The density of Cd5SeS4 (Imm2) should come to 4.670 g/cm³, within 0.020 g/cm³. The question is which share of Cd replaced by Zn achieves this. Runs with r2SCAN in VASP are used to find out. The search is limited to 0, 20, 60, 80 and 100 %. Runs cannot be made at any other setting.

The search starts at 0 %. The result is 4.893 g/cm³. The first run used the setting at one end of the range. Its value was too high. Only settings on one side remain. The next run uses 20 %. It gives 4.833 g/cm³. A linear estimate from the last two runs points to about 74 %. The closest setting that can be used is 80 %. The result there is 4.544 g/cm³. A straight line through the last two runs reaches the target at about 54 %. The nearest available setting is 60 %. It gives 4.665 g/cm³. The result meets the target of 4.670 g/cm³ within the tolerance. The search stops after four runs.